This section asks which of 8 crystals of space group P-4m2 that contain tin reaches a maximum zone-centre phonon frequency without LO shift of 410.2 cm⁻¹, to within 20.0 cm⁻¹. Candidates are calculated one by one with PBEsol in GPAW.

The table below lists the bulk modulus for each candidate. The values come from earlier calculations.

| candidate | bulk modulus (GPa) |
|---|---|
| TiSnC2 | 151.03 |
| Ge3Sn | 59.98 |
| Si7Ge8Sn | 77.70 |
| SnPbC2 | 116.97 |
| Si11Sn | 87.60 |
| SiSnC2 | 175.67 |
| GeSnPb2 | 38.62 |
| Si3Sn | 76.03 |

Within crystals of space group P-4m2 that contain tin, earlier results show a trend. Those whose bulk modulus is higher mostly have a maximum zone-centre phonon frequency without LO shift that is higher. This trend guides which candidate is taken next. Beginning with TiSnC2, the calculated maximum zone-centre phonon frequency without LO shift is 655.8 cm⁻¹. The result is above the target. The next candidate, Si11Sn, has a lower bulk modulus of 87.60 GPa and gives 495.7 cm⁻¹. Line through the last two results: bulk modulus ≈ 53.73 GPa. Nearest candidate left is Ge3Sn at 59.98 GPa. It gives 257.6 cm⁻¹. A straight line through the last two points indicates a bulk modulus of about 77.68 GPa, and Si7Ge8Sn, whose bulk modulus of 77.70 GPa is the nearest among the rest, returns 402.5 cm⁻¹. Si7Ge8Sn meets the target of 410.2 cm⁻¹ with 402.5 cm⁻¹. The search ends after four runs.